# Share of Se replaced by Te as a handle on the transverse speed of sound of Sn4Se3S5 (R3m)

We look for the share of Se replaced by Te at which Sn4Se3S5 (R3m) has a transverse speed of sound of 2.16 km/s, within 0.04 km/s, using PBE in the unnamed plane-wave code. The set of possible settings is limited to 0, 33.3, 66.7 and 100 %.

At 100 %, the first result is 1.43 km/s. Starting from an extreme setting gave a value that is too low. That leaves settings on one side only, and the next run, with 33.3 %, gives 2.04 km/s. Still short of the target, so we move on to 0 %, which gives 2.19 km/s. This is within the tolerance, so the search ends here. Interpolation between the runs gives about 6.7 % for exactly 2.16 km/s.